At which biaxial strain in the (001) plane does the volume per atom of FeCo (CsCl type) reach 10.775 Å³, within 0.010 Å³? Runs with PBEsol in VASP answer this. The choice is limited to -3.6, -2.4, -1.2 and 0 %, since calculations are possible at these settings and at no others.

First, −3.6 %: the run gives 10.699 Å³. It is known that stretching a crystal usually gives it more volume. Because the current value is too low, the next run used −1.2 % and obtained 10.857 Å³.

By a straight line through the last two runs, the target lies at about −2.4 %. Taking the nearest setting, −2.4 %, the result is 10.771 Å³. That result is within the tolerance, and the search stops after three runs.

Each run mentioned above appears in the table below, listed in the order it was made.

```
strain (%)	volume per atom (Å³)
-3.6	10.699
-1.2	10.857
-2.4	10.771
```